The density of NaCl (rock salt) is to be brought to 2.92 g/cm³, within 0.05 g/cm³, by choice of the share of Cl replaced by Br. Runs at several settings are calculated with PBE in GPAW. Only the settings 0, 25, 50, 75 and 100 % can be used for the runs.

At 50 %, a value of 2.65 g/cm³ is found in the first run. This is too low, and with one run it is not yet known which way to go. A second run is made at 100 %, giving 3.11 g/cm³. A straight line through the last two runs reaches the target at about 79 %. The nearest available setting, 75 %, gives 2.89 g/cm³. With this, the target of 2.92 g/cm³ is met within the tolerance, and the search is ended.